We search 9 chlorine-doped crystals for a change in volume per atom of 2.4 %, within 0.1 %, and calculate the change in volume per atom for one candidate at a time with PBEsol in VASP.

The table below lists the distance to the site's neighbours for each candidate, taken from earlier calculations.

| candidate | crystal structure | defect | mean distance to neighbours (Å) |
|---|---|---|---|
| MgZnSeS | P3m1 | Cl-doped, cell of 36 atoms | 2.5968 |
| Al3GaO6 | R3 | Cl-doped, cell of 40 atoms | 2.2723 |
| Zn2SeS | P-4m2 | Cl-doped, +2% biaxial strain in the (001) plane, cell of 32 atoms | 2.5817 |
| CsHF2 | I4/mcm | Cl-doped, cell of 32 atoms | 1.6648 |
| WSb2O6 | P-1 | Cl-doped, cell of 36 atoms | 2.3874 |
| CsAgO | I4/mmm | Cl-doped, cell of 36 atoms | 2.3607 |
| LiGaS2 | P-3m1 | Cl-doped, cell of 36 atoms | 2.6574 |
| SrCaIr3O8 | R3m | Cl-doped, cell of 26 atoms | 2.3537 |
| SrSnCO | P3m1 | Cl-doped, cell of 36 atoms | 2.7197 |

Earlier results for chlorine-doped crystals show that those with a larger distance to the site's neighbours mostly have a smaller change in volume per atom. I use this to guide the choice.

The search opens with Cl-doped LiGaS2, which gives 1.1 %. Since the last value is too low, the next candidate is Cl-doped WSb2O6, with a smaller distance to the site's neighbours of 2.3874 Å. We obtain 4.0 %. We fit a straight line to the last two results and obtain a distance to the site's neighbours of about 2.5364 Å for the target. The closest remaining candidate, Cl-doped Zn2SeS with 2.5817 Å, gives 1.2 %. For the target of 2.4 %, the rule and the results so far narrow the distance to the site's neighbours to the range between 2.3874 Å and 2.5817 Å. None of the remaining candidates lies in that range, so the search finds no crystal. Cl-doped Zn2SeS's value of 1.2 % is the closest I obtain.